Calculations with PET-MAD-S 1.6 in UPET were run on one candidate at a time to find which of 16 crystals that contain germanium had an estimated Vickers hardness of 4.2 GPa, within 0.3 GPa. Earlier calculations had already given bulk modulus for every candidate. These values are listed below.

<table>
<tr><th>candidate</th><th>structure</th><th>bulk modulus (GPa)</th></tr>
<tr><td>Ge3C</td><td>P-4m2</td><td>103.28</td></tr>
<tr><td>GeSn2C</td><td>P-4m2</td><td>79.78</td></tr>
<tr><td>Si2GeSnC2</td><td>I-4m2</td><td>130.38</td></tr>
<tr><td>Si3GeSn2N8</td><td>Pm</td><td>151.27</td></tr>
<tr><td>GeSn</td><td>wurtzite</td><td>50.86</td></tr>
<tr><td>Ge9Sn</td><td>Imm2</td><td>57.26</td></tr>
<tr><td>Ge3C</td><td>Cm</td><td>102.43</td></tr>
<tr><td>Ge4C</td><td>I-4m2</td><td>98.19</td></tr>
<tr><td>Si10GeSn</td><td>Pm</td><td>80.64</td></tr>
<tr><td>Si3Ge5Sn4</td><td>Cm</td><td>57.97</td></tr>
<tr><td>Ge4Sn7C3</td><td>R3m</td><td>66.84</td></tr>
<tr><td>SiGe3Sn2</td><td>Cm</td><td>56.12</td></tr>
<tr><td>Si4GeSnN8</td><td>Pm</td><td>210.23</td></tr>
<tr><td>Si4GeC5</td><td>Imm2</td><td>200.53</td></tr>
<tr><td>SiGe7</td><td>P-43m</td><td>65.14</td></tr>
<tr><td>Si9Ge2Sn</td><td>Fmm2</td><td>73.54</td></tr>
</table>

Earlier results for crystals that contain germanium showed that those with a higher bulk modulus mostly had a higher estimated Vickers hardness. This guided the choice of candidates.

1. Si10GeSn was calculated first and gave 7.5 GPa.
2. Being too high, the value called for a crystal with a lower bulk modulus. GeSn, at 50.86 GPa, was chosen and gave 4.1 GPa.

With a result within the tolerance around the target of 4.2 GPa, this crystal was taken as the match after two runs.